The aim is to identify, among 13 crystals of space group Pm that contain tin, one with a lattice parameter b of 4.21 Å (within 0.03 Å), calculating candidates one after another with r2SCAN+rVV10 in VASP. Below, the candidates are listed together with their mean atomic mass, which is known beforehand.

\begin{tabular}{lr}
\hline
candidate & mean atomic mass (u) \\
\hline
TiSnSeS3 & 56.95 \\
SnPbTeSe & 133.12 \\
PtSnSe2S2 & 89.31 \\
Sn4TeSe2S & 99.06 \\
HfSn3SeS7 & 69.83 \\
Ge11Sn5 & 87.03 \\
MoSnSeS3 & 64.97 \\
Ag2PdSn & 110.22 \\
Sn2SeS3 & 68.76 \\
Si3Ge11Sn2 & 70.04 \\
GeSnSe2 & 87.32 \\
GeSnTeSe & 99.48 \\
Sn4Te2SeS & 105.13 \\
\hline
\end{tabular}

For crystals of space group Pm that contain tin, earlier results indicate that the lattice parameter b is mostly larger where the mean atomic mass is higher. This relation was used to choose candidates.

The first candidate is Si3Ge11Sn2, with a calculated lattice parameter b of 4.05 Å.

Since the value is below the target, the next choice is GeSnSe2, whose mean atomic mass is higher at 87.32 u. The result is 3.97 Å.

The result for GeSnSe2 moved away from the target, contrary to the rule of thumb, so the mean atomic mass is evidently not all that counts. Since the value falls short, a candidate with a higher mean atomic mass comes next. That is GeSnTeSe (99.48 u), which gives 4.11 Å.

From a straight line through the two most recent results, the target corresponds to a mean atomic mass of roughly 108.17 u. The nearest remaining candidate, Ag2PdSn (110.22 u), gives 4.71 Å.

The value lies above the target. The search therefore moves to Sn4Te2SeS, whose mean atomic mass of 105.13 u is lower, and obtains 4.23 Å.

This matches 4.21 Å within the tolerance, and the search ends with this crystal.